**Screening crystals that contain aluminium for a target estimated Vickers hardness**

We search 13 crystals that contain aluminium for one with an estimated Vickers hardness of 4.1 GPa to within 0.6 GPa, computing each candidate in turn with PET-OMat-S in UPET.

The table lists the formation energy for every candidate, taken from previous calculations.

| candidate | formation energy (eV/atom) |
|---|---|
| AlGa5As2P4 (Cm) | −0.41 |
| AlIn5SbAs4P (Pm) | −0.22 |
| Al2Ga3BN6 (P3m1) | −0.81 |
| Al2Ga3InN6 (P31m) | −0.73 |
| AlGa2AsP2 (Imm2) | −0.45 |
| AlIn6Sb3As4 (R3m) | −0.17 |
| AlGa5Sb3As3 (R3) | −0.21 |
| Al2GaB3N6 (P31m) | −0.81 |
| Al4GaInB2P8 (Pm) | −0.34 |
| Al4SbAs2P (Pmm2) | −0.40 |
| Al2Ga3InAs5P (Cm) | −0.37 |
| Al3InN4 (P-43m) | −1.02 |
| Al4GaAs5 (Cm) | −0.45 |

Among crystals that contain aluminium, previous calculations indicate that those with a higher formation energy tend to have a lower estimated Vickers hardness. The search uses this trend. Starting with Al4SbAs2P, we obtain an estimated Vickers hardness of 5.7 GPa. Too high: the next candidate needs a higher formation energy. Al4GaInB2P8, at −0.34 eV/atom, yields 7.9 GPa. Al4GaInB2P8 departs from the rule of thumb, as its result lies further from the target. Factors beyond formation energy play a role. Since the value lies above the target, we choose AlGa5Sb3As3, a crystal with a higher formation energy (−0.21 eV/atom). It returns 4.5 GPa. With the target of 4.1 GPa met, this crystal is the one sought, found after three runs.